This search finds the pressure that brings the mean nearest-neighbour distance of LiInO (P4/mmm) to 2.16 Å, with a tolerance of 0.01 Å. All runs were done with PW91 in GPAW 26.7.0. Only the settings 0, 2.5, 5, 7.5 and 10 GPa can be used here, so any value in between has to be judged from these runs.

Starting at 0 GPa, we obtain 2.18 Å. At this point the result is too high. It is known that pressure usually brings the atoms closer together. Following that, the next run uses 5 GPa, and the value there is 2.14 Å. A straight line through the last two runs reaches the target at about 2.5 GPa. The nearest available setting is 2.5 GPa, which gives 2.16 Å. This falls inside the tolerance, so no further runs are needed. In total the search took three runs.